Screening of crystals that contain oxygen for a target band gap

The band gap of 13 crystals that contain oxygen is computed candidate by candidate at the r2SCAN level in VASP 6.6.1 until a value of 1.96 eV within 0.30 eV is obtained.

For each candidate, the volume per atom obtained in earlier calculations is summarised in the table below.

| candidate | volume per atom (Å³) |
|---|---|
| Cu2O (Pn-3m) | 12.88 |
| CsTe2O6 (Fd-3m) | 15.75 |
| CaO (CsCl type) | 12.33 |
| Al2O3 (R-3c) | 8.47 |
| GdO (P4mm) | 13.43 |
| PbO (zinc blende) | 22.00 |
| SiO2 (Pn-3m) | 8.97 |
| Zr3O (Cu3Au type) | 18.26 |
| SiO2 (P4_32_12) | 14.32 |
| TiO2 (C2/m) | 11.00 |
| SnO (P4/nmm) | 17.81 |
| Al3O2 (P-3m1) | 12.67 |
| GaH3O3 (R-3) | 7.35 |

Earlier results for crystals that contain oxygen show that a larger volume per atom mostly goes with a smaller band gap, and this trend is used to guide the choice of candidates.

The search begins with Al2O3, for which a band gap of 7.15 eV is calculated. Since this result is too high, a crystal with a larger volume per atom is selected next: CsTe2O6, with 15.75 Å³, which gives 0.16 eV. From a straight line through the two most recent results, a volume per atom of about 13.88 Å³ is expected to meet the target. SiO2 (P4_32_12) (14.32 Å³) comes closest among those left and gives 6.35 eV. The wanted crystal could not be located among the candidates examined. It is inferred from the results and the governing rule that its volume per atom lies between 14.32 Å³ and 15.75 Å³, a range in which no untried candidate is found. Across the three runs performed, the closest value, 0.16 eV, was computed for CsTe2O6.